The shear strain between [001] and [110] required for a given minimum direct gap of Si (diamond)

The question considered here is at which shear strain between [001] and [110] the minimum direct gap of Si (diamond) reaches 2.417 eV, to within 0.030 eV. It is answered by calculations with r2SCAN in VASP. Calculations can be performed only at the following settings: 0, +1.5, +3 and +4.5 %.

Starting at +1.5 %, one obtains 2.588 eV. This is too high. Since a single run does not show in which direction to proceed, a second run is made at 0 %. It gives 2.756 eV.

Drawing a straight line through the two most recent results, one expects the target at roughly +3.0 %. At +3 %, the nearest setting to this, the value is 2.402 eV. At +3 % the result, 2.402 eV, is within the required tolerance. The search is complete after three runs.